Using VASP with PBEsol, we calculate the maximum zone-centre phonon frequency without LO shift of 14 crystals of the NiAs type, one at a time, until one reaches 370.0 cm⁻¹ within 8.0 cm⁻¹.

From earlier calculations, the candidates have the following values of bulk modulus.

| candidate | bulk modulus (GPa) |
|---|---|
| AuSn | 90 |
| NiTe | 118 |
| CuSn | 92 |
| AlRu | 205 |
| PtPb | 112 |
| LaTe | 59 |
| LaP | 72 |
| PdSe | 133 |
| CoBi | 124 |
| NiAs | 155 |
| CoSi | 199 |
| VP | 186 |
| CoAs | 185 |
| CoSb | 153 |

In earlier results for crystals of the NiAs type, candidates with a higher bulk modulus were mostly those with a higher maximum zone-centre phonon frequency without LO shift. This informs which one we try next.

The first result, for PdSe, is 191.0 cm⁻¹. The value is too low, and AlRu, having a higher bulk modulus of 205 GPa, is therefore examined. It gives 371.0 cm⁻¹. With this result the crystal meets the target of 370.0 cm⁻¹, and we stop after two runs.